# Which of the crystals of space group Imm2 has the required volume per atom

Which of 9 crystals of space group Imm2 has a volume per atom of 32.897 Å³, within 0.700 Å³? To answer this, we calculate the volume per atom of one candidate after another with r2SCAN in GPAW. For all candidates, the mean atomic mass is known in advance. The values are as follows.

| candidate | mean atomic mass (u) |
|---|---|
| Ga3As2P | 65.00 |
| In5Sb3P2 | 100.13 |
| GaB2As3 | 52.68 |
| B3As2P | 35.54 |
| Si2C | 22.73 |
| AlIn2Sb3 | 103.65 |
| Si2Ge2PbC | 70.11 |
| Al3As2P | 43.63 |
| MgZn2Hg2S5 | 71.65 |

For crystals of space group Imm2, earlier results indicate that the volume per atom is mostly larger where the mean atomic mass is higher. The choice of candidate is guided accordingly.

We begin with MgZn2Hg2S5, for which the calculation gives 22.570 Å³. The result falls short of the target. We therefore turn to AlIn2Sb3, whose mean atomic mass is higher at 103.65 u, and obtain 33.004 Å³. This meets the requirement, and the search is complete after two runs.